The goal is a volume per atom of 11.006 Å³ for Fe3O4 (Fd-3m), with a tolerance of 0.010 Å³. We vary the strain along [111] under uniaxial stress and calculate each case with CHGNet 0.3.0 in the chgnet package. The available settings are limited to -2.4, -1.2, 0, +1.2 and +2.4 %. Other settings cannot be computed.

The first run, at 0 %, gives 11.096 Å³. Here the result is too high. Since stretching a crystal usually gives it more volume, we can tell where to look rather than guess. The next run uses −1.2 %, and it yields 11.068 Å³. The last step went the right way but not far enough. The next run goes further, to −2.4 %, and gives 11.011 Å³. That is close enough to 11.006 Å³, and we can stop here.